## Selecting one of the crystals of space group C2 by its formation energy

Which of 13 crystals of space group C2 has a formation energy of −1.503 eV/atom, within 0.060 eV/atom? We calculate the formation energy with PBEsol in the unnamed code, one candidate at a time.

From earlier calculations, the volume per atom of each candidate is known:

```
candidate       volume per atom (Å³)
Al2Ga4PN5                       12.4
Al2Ga4P5N                       18.3
SiGe5Sn2Pb2                     28.0
Ge3SnS8                         24.6
InPSe2S2                        25.6
AlGaP2Se8                       24.8
Mg2Cd2HgTe3Se2                  31.2
Al3InAs2N2                      16.6
AuPdSn6Bi2                      25.2
Ge3SnO8                         15.4
Y2ScCu2AgO6                     14.5
NiCu4Sn                         12.7
Ge3SnSe8                        27.9
```

In crystals of space group C2, volume per atom and formation energy mostly rise together: a larger volume per atom goes with a higher formation energy. Earlier results show this, and we use it here.

The search begins with Y2ScCu2AgO6, which gives −2.356 eV/atom.

Too low. We move to a larger volume per atom and pick Ge3SnS8, whose volume per atom is 24.6 Å³. This gives −0.339 eV/atom.

From a straight line through the two most recent points, a volume per atom of about 18.8 Å³ is expected to meet the target. Among those left, Al2Ga4P5N (18.3 Å³) is nearest, and its result is −0.462 eV/atom.

Too high. We move to a smaller volume per atom and pick Ge3SnO8, whose volume per atom is 15.4 Å³. This gives −1.578 eV/atom.

A straight line through the last two results reaches the target at a volume per atom near 15.6 Å³. The closest candidate still left is Al3InAs2N2 (16.6 Å³), which gives −0.572 eV/atom.

The search ends here without a match. The results so far and the search rule place the wanted volume per atom between 15.4 Å³ and 16.6 Å³. No untried candidate falls in that range. The closest result is that of Ge3SnO8, at −1.578 eV/atom.